Which of 11 crystals that contain indium has a formation energy of −0.237 eV/atom (tolerance 0.040 eV/atom)? Candidates are evaluated sequentially with PET-MAD-S 1.6 in UPET 0.3.1. Previously calculated mean nearest-neighbour distances for all candidates are as follows.

```
candidate     structure  mean nearest-neighbour distance (Å)
In5Te3S2         I4/mmm                                2.871
Ga3InSb4          P-4m2                                2.686
YGa2InN4          I-4m2                                2.070
Al5InP6            Pmm2                                2.382
InB5N6               Cm                                1.535
In5Ag4AuSn2          Cm                                2.905
Al3In             P-6m2                                2.849
In2Cu2Te2SeS         P1                                2.440
YAl3In2N6          P3m1                                2.170
ScInN2             Pmmm                                2.260
NaInS2            I-42d                                2.545
```

For crystals that contain indium, a higher formation energy is mostly found together with a larger mean nearest-neighbour distance, according to earlier results. Candidates are chosen accordingly.

The first calculation, for Al5InP6, yields −0.669 eV/atom.

The result is too low. Next is a crystal with a larger mean nearest-neighbour distance: Al3In, with 2.849 Å. It gives 0.147 eV/atom.

The last two points, taken as linear, give a mean nearest-neighbour distance of about 2.629 Å for the target. The nearest remaining candidate, Ga3InSb4 with 2.686 Å, gives −0.225 eV/atom.

This is the crystal that was sought, and the search ends.